Our goal was a density of 2.722 g/cm³, within 0.005 g/cm³, for SiO2 (P3_221). The question was which biaxial strain in the (0001) plane gave this, and we found out by calculation with LDA in VASP. We could only run calculations at -1, -0.5, 0, +0.5 and +1 %, so we limited the search to these settings.

At 0 %, the first calculation gave 2.699 g/cm³. We were too low at this stage. Since stretching a crystal usually lowers its density, we moved to −1 %, on the side that should correct this. That run gave 2.748 g/cm³.

From the last two points, a straight line gave about −0.47 % for the target. The nearest available setting was −0.5 %. It gave 2.724 g/cm³. This was close enough. The setting −0.5 % gave 2.724 g/cm³, and the search was finished after three runs.

The runs described so far are gathered in the following table, in the order in which they were done.

```
strain (%)  density (g/cm³)
0                     2.699
−1                    2.748
−0.5                  2.724
```